### Finding a target mean nearest-neighbour distance among crystals of space group Pnma

Target: a mean nearest-neighbour distance of 1.9101 Å, tolerance 0.0200 Å, among 8 crystals of space group Pnma. The calculations use PET-OMat-S in UPET 0.3.1 and treat one candidate at a time.

The table gives the known mean atomic mass of each candidate.

| candidate | mean atomic mass (u) |
|---|---|
| W3C | 140.9 |
| CsSnI3 | 126.5 |
| NaCaAsO4 | 28.9 |
| NbMnP | 59.6 |
| Cr3C | 42.0 |
| NiReP | 92.0 |
| TiRuSi | 59.0 |
| Mo3C | 75.0 |

For crystals of space group Pnma, earlier results link a higher mean atomic mass to a larger mean nearest-neighbour distance in most cases. The search uses this to pick candidates.

1. The search begins with Mo3C, whose mean nearest-neighbour distance is 2.2095 Å.
2. The result exceeds the target. We move to a lower mean atomic mass and pick Cr3C (42.0 u), which gives 2.0474 Å.
3. The value is too high. Next comes NaCaAsO4, with a lower mean atomic mass of 28.9 u, and it gives 1.9091 Å.

The value falls within the tolerance, which makes this the crystal the search looks for.